**Adjusting pressure to reach a chosen lattice parameter c in La2PdO4 (I4/mmm)**

The question was at which pressure the lattice parameter c of La2PdO4 (I4/mmm) came to 12.353 Å, within 0.020 Å. This was answered by PBE calculations in VASP 6.6.1. Runs were possible only at 0, 2, 4, 6 and 8 GPa.

Run 1 was made at 8 GPa and gave 12.268 Å. So far the result was too low. It is known that pressure usually shortens the lattice parameters. On that basis 4 GPa was chosen next. It gave 12.445 Å. A straight line through the last two runs reached the target at about 6.1 GPa. The nearest available setting was 6 GPa, which gave 12.354 Å. That met the target within the tolerance. The search was closed after three runs.